Among 8 crystals that contain potassium, we look for one whose effective electron mass comes to 0.25 mₑ within 0.01 mₑ, calculating the effective electron mass with PBE+D3 in CP2K 2026.2 for one candidate after another. The crystal structures used here had been relaxed beforehand with PBE.

The band gap of each candidate is already known from earlier calculations and is listed in the following table.

| candidate | band gap (eV) |
|---|---|
| K2Na3Ag3Se4 (Cm) | 0.93 |
| KNa3Se2 (C2/m) | 1.47 |
| KAu3S2 (C2/m) | 1.19 |
| K4I3Cl (Pm-3m) | 4.05 |
| K4NaAgCl6 (Cmmm) | 2.74 |
| KAu2Br3 (Cmcm) | 2.41 |
| K2Na5AgSe4 (Cm) | 0.96 |
| KNaAg2Se2 (Cm) | 0.48 |

The candidates are chosen with a rule drawn from earlier results for crystals that contain potassium, in which those with a larger band gap have mostly shown a larger effective electron mass. For the first candidate, K4NaAgCl6, the effective electron mass is found to be 0.51 mₑ. To bring the result down, a crystal with a smaller band gap is chosen, namely KNa3Se2 at 1.47 eV, and it yields 0.24 mₑ. That agrees with 0.25 mₑ within the tolerance, so this crystal is the one we were looking for.